Which of 12 crystals of four elements has a mean nearest-neighbour distance of 1.99 Å, within 0.03 Å? Candidates are calculated one after another with rev-vdW-DF2 in CP2K 2026.2.

Known values of mean atomic mass for all candidates are listed below.

```
candidate    structure  mean atomic mass (u)
GeSnTeSe        Pmn2_1                    99
Hf2TeSeS2         P3m1                   105
Sr2TiNbO6       P4/mmm                    41
ZrHfSe2S2         P3m1                    82
Al2Ga2SbAs3      P-4m2                    67
Y2Pt2SbAs          R3m                   127
Rb2Sr2I3Cl3       Pmmm                    83
Ti2V2WC5          R-3m                    44
WMoAs2I2         P-6m2                   114
TaNbVSi6            P2                    55
Al2Ga2PN3         Pmm2                    33
NbSnSe2S2         P3m1                    72
```

The choice is guided by earlier results for crystals of four elements: those with a higher mean atomic mass mostly have a larger mean nearest-neighbour distance. A first calculation, for TaNbVSi6, yields 2.53 Å. With the result too high, Al2Ga2PN3 is chosen for its lower mean atomic mass of 33 u. It returns 2.00 Å. The search ends here, since this crystal meets the target of 1.99 Å.